Out of 9 zinc-doped crystals that contain oxygen, one is sought whose substitution energy equals 3.3 eV within 0.3 eV. The substitution energy is computed candidate by candidate with PBEsol in VASP.

For each candidate, earlier calculations provide the change in volume per atom. They are summarised below.

```
candidate  crystal structure                                                                defect  change in volume (%)
NaAgH2O2            P2_12_12                                            Zn-doped, cell of 36 atoms                  -3.6
NaScO2                  R-3m  Zn-doped, +4.5% biaxial strain in the (0001) plane, cell of 28 atoms                   0.3
Al2O3                   R-3c                                            Zn-doped, cell of 40 atoms                   1.3
ScAlO3                   R32                                            Zn-doped, cell of 40 atoms                   1.3
AlPO4                 C222_1                                            Zn-doped, cell of 24 atoms                   0.8
MgO                rock salt                                            Zn-doped, cell of 32 atoms                   0.3
Al2CoO4               spinel                                            Zn-doped, cell of 28 atoms                   0.2
GaInO3                   R32                                            Zn-doped, cell of 40 atoms                  -1.1
GaIn3O6                   R3                                            Zn-doped, cell of 40 atoms                  -0.9
```

For zinc-doped crystals that contain oxygen, those with a larger change in volume per atom have mostly shown a higher substitution energy in earlier results. The choice of the next candidate follows this pattern.

The calculation begins with Zn-doped GaInO3 and yields 2.2 eV.

This result is too low. A crystal with a larger change in volume per atom is taken next. This is Zn-doped GaIn3O6, with a change in volume per atom of -0.9 %, and it gives 2.5 eV.

The target lies above this value. The next crystal should have a larger change in volume per atom, and Zn-doped NaScO2, at 0.3 %, is chosen. Its result is 3.2 eV.

This is the crystal that was looked for. No further candidate needs to be examined.